Among 15 films that contain sulfur, I searched for an electron affinity of 2.71 eV within 0.09 eV, running HSE06 in VASP for one candidate at a time. Geometries come from an earlier relaxation with PBEsol. Earlier calculations give the following band gaps for the candidates:

| candidate | crystal structure | film | band gap (eV) |
|---|---|---|---|
| MgHg2Te2S(100) | Imm2 | 4.5 Å | 1.84 |
| ZnCd3Se3S(010) | Cm | 10.4 Å | 2.55 |
| CdHgTeS(11-20) | P3m1 | 4.4 Å | 2.67 |
| Al2S3(10-10) | R-3c | 5.2 Å | 3.97 |
| Pb4TeSe2S(110) | P4mm | 12.3 Å | 1.27 |
| Zn3Cd2Se2S3(11-20) | R3m | 6.0 Å | 3.17 |
| PbS(001) | rock salt | 17.7 Å | 1.46 |
| SnSeS(110) | I4_1md | 5.3 Å | 1.63 |
| TaCuS3(001) | Pnma | 11.7 Å | 1.21 |
| TiSnS4(110) | Imma | 5.0 Å | 1.60 |
| AgBiS2(11-20) | R-3m | 6.2 Å | 1.29 |
| Hg2SeS(11-20) | P3m1 | 4.3 Å | 2.31 |
| KHS(100) | P2_1/m | 8.4 Å | 3.99 |
| CdHgS2(11-20) | P3m1 | 4.2 Å | 2.85 |
| SnS(110) | rock salt | 8.1 Å | 1.31 |

Earlier results for films that contain sulfur show that those with a larger band gap mostly have a smaller electron affinity. That guides the choice here.

TaCuS3(001) first: 4.96 eV. That is above target. Next is Al2S3(10-10), with a larger band gap of 3.97 eV. Result: 3.40 eV. Too high. Moving to a larger band gap, I ran KHS(100) (band gap 3.99 eV) and got 1.17 eV. Result after three runs: no hit. Based on the values so far and the search rule, the crystal being sought should have a band gap between 3.97 eV and 3.99 eV, but none of the untried candidates falls in that range. Closest was Al2S3(10-10) at 3.40 eV.